# The biaxial strain in the (0001) plane at which Sc2Ge2Te5 (P-3m1) reaches a target effective hole mass

The aim is to find the biaxial strain in the (0001) plane at which the effective hole mass of Sc2Ge2Te5 (P-3m1) reaches 0.51 mₑ, to within 0.02 mₑ. This is determined from calculations with rVV10 in the unnamed plane-wave code. Runs can be carried out at -3, -2, -1 and 0 %, and nowhere in between.

At 0 %, the first calculation gives 0.82 mₑ. With the first result too high at an end of the range, only one side of the settings was left to try. Setting -2 % came next and yielded 0.51 mₑ. This lies within the tolerance, so the search ends here.